**Finding the pressure that gives Sb4Te5Se (Cm) the wanted lattice parameter b**

Here's the question: at which pressure does the lattice parameter b of Sb4Te5Se (Cm) reach 4.15 Å, to within 0.01 Å? We answer it with PBE+D3(BJ) calculations in VASP. Our options for the calculation are 0, 2, 4 and 8 GPa. Any answer has to be one of these.

At 8 GPa, the first calculation comes out at 3.98 Å. Here is the reasoning. The value is too low, and pressure usually shortens the lattice parameters. Following that, we pick 4 GPa and get 4.11 Å.

From a linear estimate based on the last two runs, the target should be near 2.8 GPa, so the next run is at 2 GPa, the nearest available, giving 4.15 Å. Close enough to 4.15 Å, and the search ends after three runs.